The task is to find the biaxial strain in the (001) plane at which BaSrTi2O6 (I4mm) has an in-plane stress of 3.128 GPa. A result within 0.600 GPa counts. We use MACE-MPA-0 in MACE 0.3.16. The answer must come from the settings we can actually run. Those are -2.4, -1.2, +1.2 and +2.4 %, and only those.

Run one, at +2.4 %, gives 6.326 GPa. So far the value is too high. Since more stretching needs more tensile stress, the search moves to +1.2 %. That run gives 3.265 GPa. This is within the tolerance, and the search ends. In total we made two runs.